Tuning the mean nearest-neighbour distance of VAlO3 (R32) by strain along [11-20] under uniaxial stress

This search finds the strain along [11-20] under uniaxial stress for which VAlO3 (R32) reaches a mean nearest-neighbour distance of 1.934 Å, with a tolerance of 0.001 Å. Runs use MACE-MPA-0 in MACE 0.3.16. Calculations can be set up at 0, +1, +2 and +3 % and at no other settings.

The first run, at +3 %, gives 1.930 Å. The opening run at the end of the available range fell short of the target. With one side excluded, +2 % is tried next. It gives 1.934 Å. The result lies within the tolerance, and no further runs are needed.